Using SIESTA with PBEsol+D3(BJ), the workflow calculates the formation energy of 10 crystals that contain germanium one by one until it finds a value of -1.5964 eV/atom, within 0.0900 eV/atom.

For all candidates the mean atomic mass is known in advance, as the following table shows.

<table>
<tr><th>candidate</th><th>mean atomic mass (u)</th></tr>
<tr><td>ZnGeO3 (R-3)</td><td>37</td></tr>
<tr><td>MgZnGe2As4 (I-4)</td><td>67</td></tr>
<tr><td>MgGeAs2 (I-42d)</td><td>62</td></tr>
<tr><td>In2Ge2O7 (C2/m)</td><td>44</td></tr>
<tr><td>Si3GeO8 (Cmmm)</td><td>24</td></tr>
<tr><td>MgGeN2 (R3m)</td><td>31</td></tr>
<tr><td>BaSrGe2O6 (Fm-3m)</td><td>47</td></tr>
<tr><td>SiGeSn2O8 (Pmmm)</td><td>39</td></tr>
<tr><td>MgGeO3 (R-3c)</td><td>29</td></tr>
<tr><td>Zn2Cu4GeSnSe8 (C2)</td><td>76</td></tr>
</table>

For crystals that contain germanium, a higher mean atomic mass has mostly been found together with a higher formation energy in earlier results. The search uses this to decide which candidate to calculate next. For MgGeN2, the first crystal calculated, the formation energy is -0.6543 eV/atom. With the last result too high, Si3GeO8 is chosen next for its lower mean atomic mass of 24 u. Its calculation gives -2.5713 eV/atom. A linear estimate based on the last two results points to a mean atomic mass of about 28 u, so MgGeO3, whose mean atomic mass of 29 u is nearest among those left, is calculated next. It gives -2.1465 eV/atom. After three runs, the workflow stops without a crystal that meets the target of -1.5964 eV/atom. The results and the search rule both point to a mean atomic mass between 29 u and 31 u, but no candidate left untried lies there. Of the crystals computed, MgGeO3 came nearest, with -2.1465 eV/atom.